### Locating the biaxial strain in the (0001) plane at which Ba2LaTaO6 (R-3) attains a given density

The biaxial strain in the (0001) plane at which the density of Ba2LaTaO6 (R-3) attains 6.69 g/cm³, within 0.01 g/cm³, was located by means of PBE calculations in GPAW. Runs are available at 0, +1, +2 and +3 % and at no other settings.

We began at 0 %, which yielded 6.92 g/cm³.

The value obtained so far was too high. Since stretching a crystal usually lowers its density, the next run used +2 %, which gave 6.77 g/cm³.

A linear estimate based on the last two runs places the target near +3.1 %. We therefore calculated at +3 %, the closest available setting, and obtained 6.69 g/cm³.

The result is within the tolerance, and no further runs were needed. In total the search took three runs.